Which of the 9 crystals of space group Pmc2_1 has a minimum direct gap of 2.281 eV, within 0.100 eV? To answer this, candidates were calculated one after another with PBE in GPAW 26.7.0. Values of formation energy for each candidate, taken from earlier calculations, are listed below.

| candidate | formation energy (eV/atom) |
|---|---|
| ZnCdSe2 | −0.66 |
| MgZnSn2O6 | −1.74 |
| ZrTiO4 | −3.16 |
| MgZnSi2O6 | −2.25 |
| HfSiO4 | −2.96 |
| Cu2IBr | −0.28 |
| MgZnSe2 | −0.97 |
| InAlN2 | −0.58 |
| LuNbO4 | −3.00 |

Earlier data for crystals of space group Pmc2_1 suggest that the formation energy and the minimum direct gap vary in opposite directions: where the formation energy is higher, the minimum direct gap is mostly smaller. The choice of candidates followed this pattern. MgZnSi2O6 was calculated first, with a minimum direct gap of 4.421 eV. To lower the value, a candidate with a higher formation energy was selected. ZnCdSe2, with −0.66 eV/atom, gave 0.759 eV. The result lies below the target. The next candidate, MgZnSn2O6, has a lower formation energy (−1.74 eV/atom) and gave 1.527 eV. The search was therefore concluded without a match. The results, taken together with the guiding rule, place the formation energy of the sought crystal between −2.25 eV/atom and −1.74 eV/atom, whereas no remaining candidate lies in that interval. Of the crystals examined, MgZnSn2O6 came nearest, with 1.527 eV.